# Finding a target volume per atom among crystals of space group Pmm2 that contain oxygen

The aim is to find, among 12 crystals of space group Pmm2 that contain oxygen, one with a volume per atom of 14.4 Å³ (tolerance 0.1 Å³). Each candidate is calculated in turn with PBE+U in VASP.

The table lists the candidates and their mean atomic mass, which is known in advance.

\begin{tabular}{lr}
\hline
candidate & mean atomic mass (u) \\
\hline
BaFe7O9 & 39.54 \\
Cr3Fe9O16 & 32.66 \\
MgFe11O16 & 31.95 \\
Ca2NdFe3O7 & 38.76 \\
Sr3Cr2InO8 & 43.55 \\
MnCr8Ni3O16 & 32.25 \\
HfV4Pb5O15 & 66.33 \\
Mg5ZrCr4O15 & 26.43 \\
Sr2LaNi3O7 & 46.32 \\
Mn3Fe9O16 & 32.98 \\
ZrCrPb2O6 & 65.36 \\
V4Co7CuO16 & 33.42 \\
\hline
\end{tabular}

For crystals of space group Pmm2 that contain oxygen, previous results show a trend: higher mean atomic mass, mostly larger volume per atom. The choice of candidates follows it. I started with Cr3Fe9O16. Result: 11.4 Å³. The result is too low. HfV4Pb5O15, whose mean atomic mass is 66.33 u and so higher, gives 14.6 Å³. Linear estimate from the last two points: mean atomic mass about 64.23 u. Nearest candidate left: ZrCrPb2O6 at 65.36 u. Result: 13.9 Å³. Result after three runs: no hit. Based on the values so far and the search rule, the crystal being sought should have a mean atomic mass between 65.36 u and 66.33 u, but none of the untried candidates falls in that range. Closest was HfV4Pb5O15 at 14.6 Å³.